This search concerns Ni6SiGe (P4/mmm): which biaxial strain in the (001) plane brings its mean nearest-neighbour distance to 2.4205 Å, within 0.0030 Å? Each run is a calculation with PET-OMAD-S in UPET 0.3.1. Calculations are possible at -3, -2, -1 and 0 % and at no other settings.

A first run is made at -1 %. It gives 2.4403 Å. As stretching a crystal usually moves its atoms apart, and the present result is too high, the setting -2 % lies on the appropriate side. Its run gives 2.4185 Å. The target is 2.4205 Å, and this result falls within the tolerance. The search ends after two runs.